A target ionisation energy among films with (010) faces that contain phosphorus

We want a crystal among 10 films with (010) faces that contain phosphorus whose ionisation energy is 5.22 eV to within 0.03 eV. Each candidate is calculated separately with r2SCAN in the unnamed plane-wave code.

Earlier calculations give the mean nearest-neighbour distance of each candidate:

| candidate | crystal structure | film | mean nearest-neighbour distance (Å) |
|---|---|---|---|
| Al6SbAs3P2(010) | Cm | 6.1 Å | 2.381 |
| CoP2(010) | P2_1/c | 11.1 Å | 2.167 |
| Ga3Sb2P(010) | Imm2 | 12.5 Å | 2.458 |
| AlGaAsP(010) | Cm | 11.8 Å | 2.368 |
| CdPbAsP(010) | Cc | 4.3 Å | 2.549 |
| Nb4As3P(010) | Cm | 3.4 Å | 2.462 |
| ZnSnAsP(010) | Cc | 12.2 Å | 2.421 |
| Al2GaAsP2(010) | Imm2 | 5.9 Å | 2.363 |
| In5AsP3N(010) | Imm2 | 6.1 Å | 2.433 |
| Ba3P4(010) | Fdd2 | 18.3 Å | 2.650 |

Earlier results for films with (010) faces that contain phosphorus show that those with a larger mean nearest-neighbour distance mostly have a lower ionisation energy. This guides the choice.

The search starts with Al6SbAs3P2(010), which yields 5.53 eV. The last result is above the target, so In5AsP3N(010) follows, whose mean nearest-neighbour distance of 2.433 Å is larger. It yields 4.93 eV. The last two results, joined by a straight line, point to a mean nearest-neighbour distance of roughly 2.408 Å. Among those left, ZnSnAsP(010) is closest at 2.421 Å, and its result is 5.22 eV. The result meets the target, so this crystal ends the search.